We look for the thickness of a film with (100) faces that gives TaAsP (C2/m) a surface energy of 1.34 J/m², within 0.02 J/m², using PBEsol calculations in VASP 6.6.1. The available runs cover 4, 8, 11.9 and 15.9 Å and nothing in between.

We start at 15.9 Å and obtain 1.82 J/m². The search began at one boundary of the settings, where the value proved too high. Moving to the only side left, it tries 11.9 Å and finds 1.81 J/m². That step went the right way but not far enough, so the next run goes further, to 8 Å. It gives 1.61 J/m². The last step was in the right direction but too small. Pushing on to 4 Å gives 1.34 J/m². With the target reached within the tolerance, no further runs are needed. In total the search took four runs.